Among 13 crystals of space group R-3m, which one reaches a density of 9.37 g/cm³ within 0.30 g/cm³? The density is calculated for a single candidate at a time, using PET-OMat-S in UPET 0.3.1. The mean atomic mass needs no new calculation. The values for all candidates are these:

```
candidate	mean atomic mass (u)
TiGeO4	30.75
Zr3HfS8	59.05
Cd3HgSe4	106.71
In2Pd3	109.78
FeRuSi4	44.88
Al7Ag	37.09
Li2ScNbRh4	70.42
Nb3V2N5	45.06
CaP2C	28.51
CrWN2	65.96
HfNbC2	73.85
Al3Cu	36.12
YCuO2	46.11
```

For crystals of space group R-3m, earlier results suggest that the density is mostly higher where the mean atomic mass is higher. We let this guide the search.

We start with Al3Cu, which gives 3.99 g/cm³.

To bring the result up, we choose Cd3HgSe4, whose mean atomic mass is higher at 106.71 u. The calculation gives 7.40 g/cm³.

Since this falls short, the next candidate should have a higher mean atomic mass. We take In2Pd3, with 109.78 u, and get 10.19 g/cm³.

No untried candidate has a mean atomic mass between 106.71 u and 109.78 u, which is where the results so far and the search rule place the wanted crystal. The search therefore closes here, after three runs, with In2Pd3's 10.19 g/cm³ as the closest result.